The goal is the biaxial strain in the (0001) plane that brings the in-plane stress of ZnCd2HgS4 (P3m1) to 1.49 GPa, with a tolerance of 0.10 GPa. The runs use PBE in GPAW. Our setup supports runs at -1.6, -0.8, +0.8 and +1.6 % only.

A first run at +0.8 % returns 0.72 GPa.

The value so far is too low. Since more stretching needs more tensile stress, the search moves to +1.6 %, which gives 1.42 GPa. This lies within the tolerance of the target, so the search ends here.